We have 11 films that contain osmium. We look for one with a density of states near the Fermi level of 0.84 states/eV per atom, within 0.03 states/eV per atom. Each candidate is calculated separately with PBEsol, using the unnamed code. The table lists the mean nearest-neighbour distance for each candidate. These values come from earlier calculations.

| candidate | crystal structure | film | mean nearest-neighbour distance (Å) |
|---|---|---|---|
| ScOs2(10-10) | P6_3/mmc | 8.9 Å | 2.605 |
| LiOsO3(11-20) | R-3c | 7.6 Å | 1.861 |
| ThOs2Si2(100) | I4/mmm | 4.2 Å | 2.477 |
| Ti2FeOs(110) | – | 8 Å, Os at the surface | 2.527 |
| RuOsB4(110) | Pmm2 | 7.3 Å | 1.890 |
| Mn5Fe3Os2B10(100) | – | 7 Å, Os at the surface | 1.950 |
| Pt4Os(10-11) | R-3m | 9.5 Å | 2.630 |
| FeOsMoB4(001) | – | 12 Å, Os at the surface | 1.968 |
| Fe5Os2Si7(110) | – | 14 Å, Os at the surface | 2.351 |
| Al2RhOs(110) | Heusler | 4.2 Å | 2.565 |
| Rb2OsBr6(111) | Fm-3m | 11.9 Å | 2.718 |

Among films that contain osmium, a larger mean nearest-neighbour distance mostly goes with a higher density of states near the Fermi level. This is known from earlier results, and it guides our choice.

1. The search begins with ScOs2(10-10), which gives 1.14 states/eV per atom.
2. We are too high. A crystal with a smaller mean nearest-neighbour distance should help. Fe5Os2Si7(110) has 2.351 Å and gives 0.39 states/eV per atom.
3. A linear estimate from the last two results gives a mean nearest-neighbour distance of about 2.503 Å. Among the crystals left, Ti2FeOs(110) is nearest, at 2.527 Å. There we get 0.85 states/eV per atom.

This crystal is the one we were looking for.